**Share of Se replaced by S as a route to a target formation energy in MgCd4HgSe6 (Cm)**

The share of Se replaced by S is varied until the formation energy of MgCd4HgSe6 (Cm) comes to -0.655 eV/atom, within 0.004 eV/atom. The runs use PBEsol in VASP 6.6.1. A run can be set up at 0, 33.3, 50, 83.3 and 100 %, but not at any other setting.

At 0 %, the first value is -0.604 eV/atom. The first run used a setting at one end of the range, and its result was too high. Only settings on one side of it remain. The next run uses 33.3 % and gives -0.616 eV/atom. The target is still ahead in the same direction. The next run is at 50 %. It gives -0.631 eV/atom. By a linear estimate from the last two runs, the target lies at about 77 %. The next run uses the nearest setting, 83.3 %, and gives -0.657 eV/atom. This is within the tolerance. The search is complete.